For BaLiAs (P-6m2), the biaxial strain in the (0001) plane is varied until the mean nearest-neighbour distance comes to 2.962 Å, within 0.005 Å. The calculations use r2SCAN in VASP. No settings other than -2.4, -1.2, 0, +1.2 and +2.4 % can be run.

Starting at 0 % gives 2.908 Å.

Stretching a crystal usually moves its atoms apart. With the value too low, +1.2 % is the next setting, and it yields 2.935 Å.

The last two results, joined by a straight line, reach the target at about +2.4 %. At +2.4 %, the nearest available setting, the result is 2.962 Å.

That meets the target of 2.962 Å. Search complete.